Using PBE+D3(BJ) in VASP 6.6.1, we look for the strain along [1-100] under uniaxial stress that brings the transverse strain of PtS2 (CdI2 type) to 0.351 %, with a tolerance of 0.070 %. The available settings are limited to -1.6, -0.8, +0.8 and +1.6 %.

Our first try is at +0.8 %, which gives -0.357 %. Our current value is too low, and a crystal that is stretched in one direction usually shrinks across it. The search therefore moves to -0.8 %, which gives 0.352 %. The result falls within the tolerance, so the search is finished after two runs. If we interpolate between the runs, the value would be exactly 0.351 % at roughly -0.798 %.